For MgS (rock salt), the task is to find the share of S replaced by Se at which the volume per atom comes to 20.044 Å³, give or take 0.100 Å³. The runs were done with LDA in SIESTA. One thing to be aware of is that the setting cannot be varied freely. Runs are possible at 0, 62.5, 75 and 100 % and at no other values.

Starting at 75 %, the value is 19.365 Å³. Since the result falls short and one run says nothing about the direction, the next step is simply a test at 62.5 %. That gives 18.986 Å³. A straight line through the last two runs reaches the target at about 97 %. The nearest setting available is 100 %, which gives 20.053 Å³. That is close enough to 20.044 Å³, so no further runs were needed.